The task here is to find the pressure at which MnPt3 (Cu3Au type) has a density of 19.080 g/cm³, allowing 0.040 g/cm³ either way. The calculations use PBEsol in GPAW. I can only run the calculation at the following settings: 0, 3, 6 and 12 GPa.

I start with a run at 0 GPa and obtain 18.255 g/cm³. My result is too low at this point. Since pressure raises the density, the next setting should be 6 GPa. It gives 18.677 g/cm³. If I draw a straight line through the last two results, it meets the target near 11.7 GPa. I run the closest available setting, 12 GPa, and obtain 19.063 g/cm³. With this I have reached 19.080 g/cm³ within the tolerance, after three runs in all.